Target: a mean nearest-neighbour distance of 2.5181 Å ± 0.0007 Å for CdS (zinc blende). Runs with Stillinger-Weber in LAMMPS 22 Jul 2025 vary the shear strain between [110] and [001] until the target is met. Runs are possible only at 0, +0.75, +1.5 and +2.25 %.

The first try uses +0.75 % and yields 2.5222 Å. That is too high. One run does not show which way to go, so a second run follows at 0 %. It gives 2.5266 Å. A straight line through the last two runs reaches the target near +1.45 %. The nearest available setting is +1.5 %, which gives 2.5180 Å. The value falls within the tolerance. No further run is needed.